### Searching crystals that contain magnesium for a wanted effective hole mass

The goal is an effective hole mass of 1.877 mₑ, within 0.060 mₑ. There are 15 crystals that contain magnesium to choose from, and each is calculated with PBE in Quantum ESPRESSO 7.5 only when needed. Before starting, look at the band gap of the candidates, which earlier calculations provide:

\begin{tabular}{lr}
\hline
candidate & band gap (eV) \\
\hline
MgZn3SeS3 (R3m) & 1.58 \\
MgSiO3 (R3c) & 5.10 \\
MgAl2SnO6 (R32) & 1.55 \\
Mg2Cd2Te3Se (Amm2) & 1.12 \\
MgAl2Se4 (spinel) & 1.75 \\
MgZn3Te4 (Pmm2) & 1.31 \\
MgMnTe2 (Pmn2\_1) & 0.63 \\
MgZnCl4 (Cmmm) & 3.29 \\
SrMg2Bi2 (P-3m1) & 0.41 \\
Mg2Zn5CdTe8 (R3m) & 0.92 \\
Mg2PI (P3m1) & 2.00 \\
MgGe2O5 (Cmcm) & 2.16 \\
Mg2GeSnO4 (Pm) & 1.74 \\
SrMgBr4 (P4/mmm) & 1.94 \\
MgZnBr4 (Cmmm) & 2.14 \\
\hline
\end{tabular}

For crystals that contain magnesium, the band gap and the effective hole mass mostly rise together in earlier results, with a larger band gap going with a larger effective hole mass. The choice below follows this.

First, Mg2GeSnO4 is calculated, giving 1.165 mₑ. That is too low, so the next candidate should have a larger band gap: MgZnCl4, with 3.29 eV. It gives 1.583 mₑ. With the value below the target, MgSiO3 is chosen for its larger band gap of 5.10 eV. It yields 1.846 mₑ. The search among the candidates therefore ends with this crystal, whose result lies within the tolerance.